The longitudinal speed of sound of crystals of space group Pmm2 and the search for a target value

In this section I try to find which of 13 crystals of space group Pmm2 has a longitudinal speed of sound of 2.79 km/s to within 0.10 km/s, calculating the longitudinal speed of sound of one candidate after another with MACE-MPA-0 in MACE 0.3.16.

Earlier calculations provide the volume per atom of all the candidates, and these values are collected in the following table.

| candidate | volume per atom (Å³) |
|---|---|
| ScCuSO | 14.74 |
| FeCoNi2 | 11.21 |
| TaBe2SbAs4 | 22.26 |
| Zn5Pt3 | 14.74 |
| Cd4Te2SeS | 32.16 |
| SrHgPI | 36.13 |
| Mg3CdTe3S | 32.04 |
| SrCaNb2O6 | 13.47 |
| NiIrW2 | 14.26 |
| CsRbNa4B2O6 | 14.73 |
| Al2Ni6BiSb | 15.19 |
| NiIrSiGe | 13.53 |
| ScHf2Nb | 21.36 |

For crystals of space group Pmm2, earlier results indicate that a larger volume per atom usually goes together with a lower longitudinal speed of sound. This helped in deciding which candidate to try. The first candidate is SrCaNb2O6, whose longitudinal speed of sound comes out as 6.88 km/s. Because the last result is too high, SrHgPI was taken next, as its volume per atom of 36.13 Å³ is larger, and the calculation gives 2.72 km/s. Since this result lies within the tolerance, this crystal is the one being looked for, and the search was complete after two runs.